### Selecting a crystal from the crystals of four elements by its formation energy

We sought which of 11 crystals of four elements has a formation energy of −2.4469 eV/atom, within 0.1000 eV/atom, calculating the formation energy one candidate at a time with PBE in GPAW 26.7.0.

The volume per atom of each candidate is known from earlier calculations and is listed in the following table.

| candidate | structure | volume per atom (Å³) |
|---|---|---|
| TiTaCN | P3m1 | 10.9 |
| Cs4PbTeC | R3m | 58.5 |
| Ba2TaBiO6 | P4/mmm | 16.3 |
| GaInTeSe | P4_2/mcm | 28.9 |
| Mg4SiGeO8 | C2/m | 10.3 |
| PdPt3Si2Ge2 | Pm | 16.1 |
| NaLaZr2O6 | I-42m | 13.7 |
| KIn2TlC2 | P-6m2 | 22.4 |
| AlGaAg2S4 | Ama2 | 22.2 |
| In4Se2SCl | Cm | 29.1 |
| In4SbAsP2 | P-4m2 | 29.4 |

The choice among the candidates is guided by earlier results for crystals of four elements, in which a larger volume per atom mostly came with a higher formation energy.

The search starts with In4SbAsP2, which yields a formation energy of −0.1917 eV/atom.

With the result above the target, we turned to Mg4SiGeO8, whose volume per atom of 10.3 Å³ is smaller, and found −2.4529 eV/atom.

Mg4SiGeO8 reaches −2.4529 eV/atom and thus meets the target, after a total of two runs.